The question is which of 13 films with (110) faces has an ionisation energy of 4.867 eV, within 0.070 eV. The ionisation energy is calculated with PW91 in PySCF, one candidate at a time. The crystal structures were relaxed beforehand with PBEsol, not with the method used for these values.

The band gap of every candidate is available from previous calculations, listed below.

```json
[
  {"candidate": "BaS(110)", "crystal structure": "–", "film": "11 Å, Ba at the surface", "band gap (eV)": 1.6},
  {"candidate": "AgCl(110)", "crystal structure": "rock salt", "film": "21.2 Å", "band gap (eV)": 0.9},
  {"candidate": "Cd2SeS(110)", "crystal structure": "–", "film": "9 Å, S at the surface", "band gap (eV)": 1.5},
  {"candidate": "AlP(110)", "crystal structure": "zinc blende", "film": "17.4 Å", "band gap (eV)": 1.2},
  {"candidate": "AlAgS2(110)", "crystal structure": "I-42d", "film": "9.9 Å", "band gap (eV)": 2.1},
  {"candidate": "Ba3Pb2S5(110)", "crystal structure": "–", "film": "11 Å, Pb at the surface", "band gap (eV)": 0.6},
  {"candidate": "InTe(110)", "crystal structure": "C2/m", "film": "8.3 Å", "band gap (eV)": 0.4},
  {"candidate": "CdS(110)", "crystal structure": "zinc blende", "film": "12.4 Å", "band gap (eV)": 1.6},
  {"candidate": "SnSe2(110)", "crystal structure": "I-42d", "film": "10.2 Å", "band gap (eV)": 1.1},
  {"candidate": "Cd2TeSe(110)", "crystal structure": "–", "film": "9 Å, Te at the surface", "band gap (eV)": 1.4},
  {"candidate": "SnS(110)", "crystal structure": "rock salt", "film": "12.2 Å", "band gap (eV)": 0.6},
  {"candidate": "BN(110)", "crystal structure": "zinc blende", "film": "7.7 Å", "band gap (eV)": 2.5},
  {"candidate": "HgTe(110)", "crystal structure": "zinc blende", "film": "6.9 Å", "band gap (eV)": 0.8}
]
```

A rule of thumb from earlier work on films with (110) faces: where the band gap is larger, the ionisation energy is mostly higher. This guides the choice here.

First up is Ba3Pb2S5(110), with an ionisation energy of 5.228 eV. We are above the target, so I chose InTe(110), which has a smaller band gap (0.4 eV). The calculation gives 4.812 eV. So this crystal is the one, found after two runs.